## Selection by minimum direct gap within a set of crystals that contain sulfur

Using HSEsol in VASP, we calculated the minimum direct gap for one candidate at a time in order to find which of 15 crystals that contain sulfur reaches 2.031 eV within 0.090 eV. Structural relaxation had been performed separately, using r2SCAN, before the properties were calculated. The mean atomic mass, which is already known for every candidate, is listed below.

| candidate | structure | mean atomic mass (u) |
|---|---|---|
| NaLiS2 | P6_3/mmc | 24 |
| Zn3SeS2 | P6_3mc | 57 |
| LaSc3S6 | Imm2 | 47 |
| Mg3Cd2Se2S3 | R3m | 55 |
| SnSeS | C2 | 77 |
| AlHgSbS | R3m | 95 |
| ZnAlSbS | R3m | 62 |
| ZrPtSn2S8 | C2/m | 65 |
| PtS | P4_2/mmc | 114 |
| Zn5TeSeS3 | Imm2 | 63 |
| Zn4Hg2SeS5 | P3m1 | 75 |
| ZnBeTeS | R3m | 59 |
| CoAsS | P2_13 | 55 |
| MgAg2SnS4 | I-42m | 61 |
| Cu2GeS3 | Cc | 49 |

In previous work on crystals that contain sulfur, crystals with a higher mean atomic mass were found for the most part to have a smaller minimum direct gap. This observation informed the order in which candidates were examined.

For the first candidate, Zn3SeS2, the calculation gave 2.652 eV. With the result above the target, the search moved to Zn4Hg2SeS5, whose mean atomic mass is higher at 75 u, and obtained 0.779 eV. Fitting a straight line to the last two results suggests a mean atomic mass of roughly 63 u. Zn5TeSeS3, at 63 u, is the closest of the candidates left and gave 2.068 eV. As the value lies within the tolerance, this is the crystal sought, found after three runs.